Using UPET 0.3.1 with PET-MAD-S 1.6, a series of runs is made to locate the share of Ge replaced by Sb at which the lattice parameter a of CaSiGe (R3m) matches 3.900 Å to within 0.002 Å. Calculations can be run only at the following settings: 0, 6.25, 12.5 and 25 %.

Run one is made at 25 % and gives 3.938 Å. The first run was made at one end of the range of settings, and its value came out too high. Only settings on one side of it therefore remain, so 6.25 % was run next, giving 3.909 Å. A straight line through the last two runs reaches the target at about 0.4 %. The nearest available setting is 0 %, which gives 3.899 Å. The target is reached to within tolerance, and the search ends.

The following table sets out all of the runs above, in the order in which they were performed.

| share replaced (%) | a (Å) |
|---|---|
| 25 | 3.938 |
| 6.25 | 3.909 |
| 0 | 3.899 |